Screening crystals of space group P4mm by maximum zone-centre phonon frequency without LO shift

One of 12 crystals of space group P4mm is to be found whose maximum zone-centre phonon frequency without LO shift is 368 cm⁻¹, to within 20 cm⁻¹. PET-OMat-S calculations in UPET 0.3.1 treat one candidate at a time.

Each candidate's mean atomic mass, known in advance, is given below.

```
candidate   mean atomic mass (u)
YScGa2N4                    41.2
TiTaAlW                    109.9
Al3NiRhRu                   57.3
CoNi2PtSi8                  49.7
CoCu2Ag3                    84.9
Co3Ni3Pt2                   92.9
MnCr3AlGa                   51.3
FeNi3Pt4                   126.5
Y3Ti3Al2C2                  48.8
MnFeNi2                     57.0
MgHfOs2C4                   78.9
Na2Al2SiPb                  55.9
```

Since earlier results for crystals of space group P4mm mostly pair a higher mean atomic mass with a lower maximum zone-centre phonon frequency without LO shift, the search is guided by the mean atomic mass. The first candidate is MnFeNi2. Its maximum zone-centre phonon frequency without LO shift comes out as 273 cm⁻¹. The value falls short of the target, so the choice moves to a lower mean atomic mass. Y3Ti3Al2C2 (48.8 u) gives 683 cm⁻¹. A straight line through the last two results puts the target at a mean atomic mass of about 55.1 u. Of those left, Na2Al2SiPb (55.9 u) is nearest and gives 309 cm⁻¹. Too low, so next a crystal with a lower mean atomic mass: CoNi2PtSi8, at 49.7 u. It gives 396 cm⁻¹. A linear estimate puts the target at a mean atomic mass of about 51.7 u. MnCr3AlGa, at 51.3 u, is the nearest remaining candidate and gives 367 cm⁻¹. This crystal meets the target 368 cm⁻¹, and the search ends.